# Selection by formation energy within a set of crystals that contain tungsten

Among 13 crystals that contain tungsten, which one has a formation energy of −0.65 eV/atom? The tolerance is 0.10 eV/atom. Candidates are calculated one after another with LDA in SIESTA 5.4.2.

Earlier calculations give the mean nearest-neighbour distance for every candidate. The following table lists them.

| candidate | mean nearest-neighbour distance (Å) |
|---|---|
| ReWSe2S2 (P3m1) | 2.433 |
| WMoSi4 (Cmmm) | 2.579 |
| AgW (Pmma) | 2.672 |
| TaW14Mo (I-42m) | 2.568 |
| Ir2RuWO8 (Cmm2) | 1.941 |
| WMoSe4 (Pm) | 2.540 |
| ZrWN (P3m1) | 2.146 |
| Ta3W5 (Pmmm) | 2.735 |
| WMoO6 (P4/nmm) | 1.817 |
| NbW2CN2 (Cm) | 2.158 |
| WS2 (P4_2/mnm) | 2.344 |
| TiWO5 (I4mm) | 1.838 |
| AgW3 (Fm-3m) | 2.731 |

Among crystals that contain tungsten, a larger mean nearest-neighbour distance mostly goes with a higher formation energy. The search uses this rule to choose the next candidate.

The search begins with AgW3, which gives a formation energy of 0.66 eV/atom. The value is above the target. The next candidate needs a smaller mean nearest-neighbour distance. WS2 has 2.344 Å and gives −0.64 eV/atom. The tolerance is met by this crystal. The search took two runs in total.